Goal: find the biaxial strain in the (010) plane at which Zr2SiGeO8 (Pmmm) has a minimum direct gap of 1.505 eV within 0.007 eV, using PBEsol calculations in Quantum ESPRESSO. Sampling is restricted to -1.5, -1, -0.5 and 0 %, with nothing in between.

At -0.5 %, the first run gives 1.463 eV.

That is too low, and one run does not show which way to go, so a second run follows at 0 %. It gives 1.402 eV.

A straight line through the last two runs reaches the target at about -0.84 %. The nearest available setting, -1 %, gives 1.506 eV.

The target of 1.505 eV is met within the tolerance, and the search is complete after three runs.

All runs described above are listed below in the order in which they were made.

```
strain (%)  minimum direct gap (eV)
-0.5                          1.463
0                             1.402
-1                            1.506
```